Finding a target ionisation energy among films that contain oxygen

This search goes through 10 films that contain oxygen, calculating the ionisation energy of each in turn with PBE in the unnamed plane-wave code, until one reaches 5.8 eV within 0.1 eV.

Known values of the mean nearest-neighbour distance, from earlier calculations, for each candidate:

| candidate | crystal structure | film | mean nearest-neighbour distance (Å) |
|---|---|---|---|
| MgGeO3(0001) | R-3 | 4.6 Å | 1.914 |
| Y2O3(0001) | R-3c | 5.1 Å | 2.112 |
| SiO2(110) | rutile | 15.0 Å | 1.750 |
| RbLuSO(11-20) | R3m | 7.4 Å | 2.388 |
| MgCdO2(10-10) | R-3m | 5.4 Å | 2.003 |
| RbBiO2(001) | C2/c | 7.6 Å | 2.288 |
| ZnO(10-10) | wurtzite | 8.5 Å | 1.922 |
| Ta2O5(100) | Cmmm | 3.9 Å | 1.889 |
| SrMgO2(001) | Pnma | 5.7 Å | 2.026 |
| PbSeO3(001) | P2_1/m | 6.4 Å | 1.877 |

Guiding the choice is a trend from earlier results for films that contain oxygen: those with a larger mean nearest-neighbour distance mostly have a lower ionisation energy.

A first calculation, for SrMgO2(001), returns 5.2 eV.

Since the result falls short of the target, ZnO(10-10) follows, with a smaller mean nearest-neighbour distance of 1.922 Å, and yields 5.8 eV.

After two runs, ZnO(10-10) gives 5.8 eV, which meets the target of 5.8 eV.